This page records a search for the strain along [010] under uniaxial stress at which the mean nearest-neighbour distance of Si2GeSnO8 (Pmmm) comes to 1.840 Å, with a tolerance of 0.001 Å. All runs use rSCAN in VASP. The set of possible runs is fixed: 0, +0.8, +1.6 and +2.4 %.

The search begins with a run at 0 %, giving 1.833 Å. So far the result is too low, and we know that stretching a crystal usually moves its atoms apart. That points to +0.8 % as the next setting. It gives 1.837 Å.

Drawing a straight line through the last two results puts the target at roughly +1.40 %. We therefore run at +1.6 %, the closest setting available, and get 1.840 Å. This meets the target of 1.840 Å within the tolerance, so no further runs are needed.